The aim here is to find the biaxial strain in the (001) plane at which ZrNb2O6 (Immm) has a volume per atom of 10.504 Å³, to within 0.010 Å³. The runs were done with PBE in GPAW 26.7.0. Bear in mind that we can only look at -2.25, -1.5, -0.75 and 0 %, since those are the settings for which runs can be done here.

Starting from 0 %, the first result is 10.583 Å³. The value so far is too high. Since stretching a crystal usually gives it more volume, the next setting to try is -0.75 %, which gives 10.510 Å³. That meets the target within the tolerance, which ends the search after two runs.